We vary the biaxial strain in the (001) plane for MgZn3O4 (Cm). The goal is a mean nearest-neighbour distance of 2.018 Å, within 0.001 Å. The calculations use PBE in VASP. Only a fixed set of settings is available. These are 0, +1.5, +3 and +4.5 %.

A first run at +1.5 % gives 2.003 Å. So far the result is too low. Since stretching a crystal usually moves its atoms apart, we move to +3 %. The result is 2.011 Å. By a straight line through the last two points, the target lies at about +4.3 %. We run at +4.5 %, the nearest setting. This gives 2.018 Å. This result matches 2.018 Å within the tolerance. So the search is complete.